The strain along [001] under uniaxial stress that brings ZnSe (zinc blende) to a chosen transverse strain

This search looks for the strain along [001] under uniaxial stress that gives ZnSe (zinc blende) a transverse strain of 0.552 %, within 0.100 %. Each run is a calculation with LDA in VASP. Runs were possible at a fixed set of values, namely -3, -1.5, +1.5 and +3 %.

At +1.5 %, the first calculation yields -0.553 %.
So far the value is too low. Physics tells us that a crystal that is stretched in one direction usually shrinks across it. That points the search toward -1.5 %. The run there gives 0.577 %.
This meets the target closely enough, and the search ends.